**The pressure at which KHgCl3 (cubic perovskite) reaches a given lattice parameter a**

For KHgCl3 (cubic perovskite), the question is which pressure brings the lattice parameter a to 5.250 Å, within 0.005 Å. Runs with r2SCAN in VASP 6.6.1 settle it. Only a discrete set of settings can be examined here, namely 0, 0.5, 1 and 2 GPa.

At 0 GPa, the starting point, the result is 5.275 Å. It helps here to recall that pressure usually shortens the lattice parameters. The value obtained so far is too high, so the next run uses 1 GPa, on the side this indicates, and yields 5.228 Å. A straight line through the last two runs reaches the target at about 0.53 GPa. The nearest setting available is 0.5 GPa, which gives 5.251 Å. With this result inside the tolerance, the search is complete. It took three runs.